### Finding the share of Pd replaced by Pt that gives Pd (fcc) the wanted lattice parameter a

For Pd (fcc), I'm looking for the share of Pd replaced by Pt that gives a lattice parameter a of 3.9135 Å ± 0.0020 Å, using PBEsol in Quantum ESPRESSO. Calculations were possible at 0, 25, 50, 75 and 100 %, and at no other settings.

First run at 75 %: 3.9009 Å. Below target. To see which way to go, the next run is at 50 %, with 3.8912 Å. The result got worse, so the next run is on the other side, at 100 %, with 3.9127 Å. This one is inside the tolerance, and the search ends with three runs.

A summary of each run follows, listed in the order it was done.

| share replaced (%) | a (Å) |
|---|---|
| 75 | 3.9009 |
| 50 | 3.8912 |
| 100 | 3.9127 |